## Pressure and the mean nearest-neighbour distance of InCuC2O6 (R-3)

For InCuC2O6 (R-3), the question is which pressure gives a mean nearest-neighbour distance of 1.468 Å within 0.001 Å. Each run is an r2SCAN calculation in the unnamed code. The entries for this crystal cover 0, 1.5, 3 and 4.5 GPa and no other settings.

The search begins at 0 GPa with a result of 1.471 Å. The value so far is too high. Since pressure usually brings the atoms closer together, the next run uses 3 GPa, which gives 1.465 Å. Drawing a straight line through the last two runs puts the target near 1.5 GPa. The closest available setting is 1.5 GPa, which gives 1.468 Å. With this run the target of 1.468 Å is reached within the tolerance, after three runs in all.